Aim of these runs: find the pressure at which the lattice parameter c of Ta4NbC5 (I4/mmm) comes to 22.2849 Å within 0.0090 Å. Method: PBE, program: Quantum ESPRESSO 7.5. The settings available to me are 0, 2, 4 and 8 GPa, and no others.

Run 1, at 0 GPa, gives 22.3771 Å. Pressure usually shortens the lattice parameters. With the current value too high, that points me to 4 GPa, and the run there gives 22.2856 Å. That is inside the tolerance, and I need no further runs.